# Matching a target electron affinity within a set of films with (11-20) faces

Which of 12 films with (11-20) faces has an electron affinity of 4.203 eV, within 0.060 eV? We calculate the electron affinity one candidate at a time with PBE in GPAW 26.7.0. The crystal structures were relaxed beforehand with PBEsol. From earlier calculations we already know the band gap of each candidate:

```
candidate           crystal structure                    film  band gap (eV)
GaIn2As3(11-20)                  P3m1                   8.4 Å          0.994
Ga2SbP(11-20)                    P3m1                   4.1 Å          1.561
Ca2SbCl(11-20)                   P3m1                   6.9 Å          1.008
InAlSb2(11-20)                    R3m                  11.2 Å          0.600
Mg5Si5As8P2(11-20)                  –  10 Å, P at the surface          0.469
Ga2AsP(11-20)                    P3m1                   5.9 Å          0.910
MgTiIn2N4(11-20)                P-6m2                   5.3 Å          0.233
GeSe(11-20)                       R3m                  15.7 Å          0.610
Al2GaInP4(11-20)                 P3m1                   3.9 Å          2.083
Si2GeSn(11-20)                   P3m1         4.1 Å, H-capped          2.592
HgSnN2(11-20)                     R3m                   3.6 Å          0.888
Cs2PtC2(11-20)                  P-3m1                  11.2 Å          0.825
```

For films with (11-20) faces, earlier results suggest a simple guide: a larger band gap usually comes with a smaller electron affinity.

We start with Ga2SbP(11-20), whose electron affinity comes out as 3.602 eV. With the result below the target, the next choice is GaIn2As3(11-20), which has a smaller band gap of 0.994 eV. Its result is 3.932 eV. From a straight line through the last two points, the target should sit at a band gap of about 0.528 eV. Mg5Si5As8P2(11-20), at 0.469 eV, is the closest one left and gives 4.248 eV. This crystal is the one we were looking for, and the search stops here.